This memo records a search for the biaxial strain in the (0001) plane at which TiMnO3 (R-3) reaches a volume per atom of 10.16 Å³, give or take 0.03 Å³. All runs use PBEsol in VASP 6.6.1. I can run the calculation at -4.5, -3, -1.5 and 0 % and at no other setting.

The first run, at 0 %, gives 10.49 Å³. It is known that stretching a crystal usually gives it more volume. The value I have is too high, so I stepped to -1.5 % on the appropriate side and obtained 10.32 Å³. A linear estimate from the last two points puts the target near -2.9 %. I ran the closest setting, -3 %, and got 10.15 Å³. That meets the target within tolerance. I ended the search after three runs.